We have 12 crystals of space group R3m and want one whose shear modulus is 55.2 GPa, plus or minus 4.0 GPa. One candidate at a time, we calculate it with PET-MAD-S 1.6 in UPET 0.3.1. Each candidate's mean nearest-neighbour distance is already known from earlier calculations, and the table shows them.

| candidate | mean nearest-neighbour distance (Å) |
|---|---|
| HfTa2NbC4 | 2.24 |
| TaNb3WC5 | 2.22 |
| GaAlSb2 | 2.67 |
| Al3Ga4P7 | 2.36 |
| Ga4InBi3P2 | 2.54 |
| Zr4SeS7 | 2.58 |
| Al4In4Sb3AsP4 | 2.47 |
| TiSn3TeS7 | 2.54 |
| CuAgSn | 2.69 |
| Ga3In2Sb4P | 2.61 |
| GaB4As2N3 | 1.68 |
| CdPbTeSe | 2.99 |

So for crystals of space group R3m, the earlier results suggest a rule: when the mean nearest-neighbour distance is larger, the shear modulus is mostly lower. We use that to pick candidates.

1. The first candidate is Ga4InBi3P2, which gives 28.1 GPa.
2. Too low. We go to a smaller mean nearest-neighbour distance and take Al3Ga4P7, whose mean nearest-neighbour distance is 2.36 Å. That gives 48.2 GPa.
3. If we draw a straight line through the last two points, the target sits at a mean nearest-neighbour distance near 2.30 Å. The closest remaining candidate is HfTa2NbC4, at 2.24 Å, which gives 154.4 GPa.

Think of it as an interval on the number line, from 2.24 Å to 2.36 Å. That's where the mean nearest-neighbour distance ought to be, given the results and the rule behind the search. Every untried candidate lies outside it. The nearest point we actually reached is Al3Ga4P7, at 48.2 GPa, so the search ends there.